Which of 11 crystals that contain magnesium has an elastic constant C13 of 14 GPa, within 3 GPa? This is answered by calculating the elastic constant C13 of one candidate at a time, with LDA in VASP 6.6.1. Listed below is the formation energy for each candidate, known from calculations carried out earlier.

```
candidate           formation energy (eV/atom)
Mg3TeS2 (P3m1)                          -1.235
Mg2SeS (R3m)                            -1.368
Mg5SeS4 (I4/mmm)                        -1.532
Mg2CdO3 (P-3m1)                         -2.468
Na2MgHg (P6_3/mmc)                      -0.160
Mg2ZnCdO4 (P3m1)                        -2.199
MgZn2CdO4 (P3m1)                        -1.882
MgSnO3 (R-3)                            -2.488
Mg2ZnO3 (P-3m1)                         -2.630
MgZnSe2 (R3m)                           -0.931
MgZn2Se3 (P3m1)                         -0.839
```

Within crystals that contain magnesium, previous results show an opposite trend between the two properties: as the formation energy increases, the elastic constant C13 mostly decreases. The next candidate is chosen with this in mind.

First, Mg2ZnO3 is calculated. Its elastic constant C13 is 100 GPa. Too high, so the next choice is MgZn2Se3, whose formation energy is higher (-0.839 eV/atom). The result is 40 GPa. The last result is too high, so a crystal with a higher formation energy is next: Na2MgHg, whose formation energy is -0.160 eV/atom. It gives 16 GPa. It matches the target of 14 GPa, so the search ends here.